Looking through sheets that contain tin for the right effective electron mass

Among 11 sheets that contain tin, we are looking for an effective electron mass of 0.46 mₑ, within 0.02 mₑ, calculating one candidate after another with PBE+D3(BJ) in GPAW. Here is the minimum direct gap of every candidate, as found in earlier calculations.

```
candidate,form,minimum direct gap (eV)
BaSnF4,2 layers,3.430
PtSnSeS3,2 layers,1.108
SnSe2,4 layers,0.883
Sn2SeS3,3 layers,0.964
HfSn2Se6,single layer,0.860
GeSn2Se4S2,single layer,0.385
ZrSn2S6,single layer,1.401
CdSnS2,2 layers,0.485
Zr2PtSnS8,single layer,1.026
TiSn2S6,single layer,0.944
Sn4TeSe4S3,2 layers,0.645
```

Among sheets that contain tin, a larger minimum direct gap has mostly gone with a larger effective electron mass in earlier results, so that is our guide here.

The search opens with TiSn2S6. Its effective electron mass is 0.78 mₑ. The result is above the target, so the next pick has a smaller minimum direct gap. That is GeSn2Se4S2, with 0.385 eV, and it gives 0.34 mₑ. Going by a linear estimate from the last two results, the target lies at a minimum direct gap of about 0.537 eV. The best match left is CdSnS2 at 0.485 eV, giving 0.46 mₑ. With that, we have found the crystal we wanted, and no further candidates need checking.